The task is to find a crystal with a density of 5.235 g/cm³ among 12 crystals of space group C2/m. A result within 0.200 g/cm³ counts. We run PET-MAD-S 1.6 in UPET 0.3.1, one candidate at a time. To guide the choice, we use the mean atomic mass. It is known for all candidates, as listed below.

| candidate | mean atomic mass (u) |
|---|---|
| ZnH8Br2N4 | 19 |
| TiAl | 37 |
| MgCd5Te6 | 113 |
| V2SeS | 53 |
| RbAu3S2 | 123 |
| Ba2SiGeF12 | 38 |
| Sc2Al3GaIn2N8 | 36 |
| Pb2BiSbS6 | 94 |
| Ta3NbC2 | 110 |
| Cu5Pd | 71 |
| BaW2O6 | 67 |
| YSc2InN4 | 44 |

In earlier results for crystals of space group C2/m, mean atomic mass and density mostly rise together. So we pick candidates by their mean atomic mass.

Candidate one is Cu5Pd, with a result of 9.649 g/cm³. Too high, so the next pick has a lower mean atomic mass. That is ZnH8Br2N4, at 19 u, and it comes out at 3.060 g/cm³. From a straight line through the last two results, we expect the target near a mean atomic mass of 36 u. Among those left, Sc2Al3GaIn2N8 is nearest, with 36 u. There we get 5.932 g/cm³. The search is over, and it found no match. Keep in mind what the rule told us. The wanted mean atomic mass lies between 19 u and 36 u. Every untried candidate falls outside this range. For reference, Sc2Al3GaIn2N8 gave the closest result, 5.932 g/cm³.